The target is an ionisation energy of 4.836 eV, within 0.030 eV, and the candidates are 8 films that contain indium. Calculations with PBE+D3 in CP2K 2026.2 are run for one of them at a time. Before choosing, we list the band gap of each candidate, which earlier calculations have already provided.

```json
[
  {"candidate": "GaInSbP(11-20)", "crystal structure": "R3m", "film": "6.4 Å", "band gap (eV)": 0.425},
  {"candidate": "GaInAsN(11-20)", "crystal structure": "–", "film": "8 Å, As at the surface", "band gap (eV)": 0.552},
  {"candidate": "InSb(11-20)", "crystal structure": "wurtzite", "film": "7.0 Å", "band gap (eV)": 0.760},
  {"candidate": "GaIn2Sb3(010)", "crystal structure": "Imm2", "film": "13.5 Å", "band gap (eV)": 0.259},
  {"candidate": "In3Sb2As(010)", "crystal structure": "Imm2", "film": "13.8 Å", "band gap (eV)": 0.274},
  {"candidate": "Ga2In2AsPN2(11-20)", "crystal structure": "–", "film": "8 Å, P at the surface", "band gap (eV)": 0.595},
  {"candidate": "InP(10-10)", "crystal structure": "wurtzite", "film": "3.6 Å", "band gap (eV)": 1.718},
  {"candidate": "Ga2In2SbAsN2(11-20)", "crystal structure": "–", "film": "8 Å, Sb at the surface", "band gap (eV)": 0.433}
]
```

In earlier results for films that contain indium, the band gap and the ionisation energy mostly rise together: a larger band gap tends to come with a higher ionisation energy. This informs which candidate we take. First we calculate GaIn2Sb3(010) and obtain 4.400 eV. Too low. The next candidate, InSb(11-20), has a larger band gap of 0.760 eV and gives 4.848 eV. The search is complete after two runs, since this crystal meets the requirement.